# Crystals that contain indium: picking a crystal with the desired longitudinal speed of sound

Among 15 crystals that contain indium, I looked for one with a longitudinal speed of sound of 4.31 km/s to within 0.10 km/s, running PET-OMAD-S in UPET on one candidate after the other. Earlier calculations already provide the mean nearest-neighbour distance of all candidates:

```
candidate     structure  mean nearest-neighbour distance (Å)
AlIn3Sb2As2          C2                                2.588
Ga3In2AsN6         P3m1                                1.992
GaIn4Sb5           Imm2                                2.752
Y2ScInN4             Cm                                2.297
Al3In        Cu3Au type                                2.975
InAs          NiAs type                                2.848
In2B2SbP3          Cmm2                                2.171
GaInN2           Pmc2_1                                2.001
MgAl3InCdS8         R3m                                2.442
InAlN2           Pmc2_1                                1.960
In3SbPN            P3m1                                2.397
MgIn4CdTe8        F-43m                                2.851
Ga3In4BSb8         P3m1                                2.583
GaInS2           P4/mmm                                2.705
Al2InAs2P          P3m1                                2.437
```

Among crystals that contain indium, a larger mean nearest-neighbour distance has mostly gone with a lower longitudinal speed of sound in earlier results, so the next candidate is chosen accordingly.

I started with Al2InAs2P and got a longitudinal speed of sound of 5.19 km/s.

The last result lies above the target. Going to a larger mean nearest-neighbour distance, the choice is GaInS2 with 2.705 Å, giving 4.31 km/s.

That is within the tolerance, so this crystal is the one being looked for.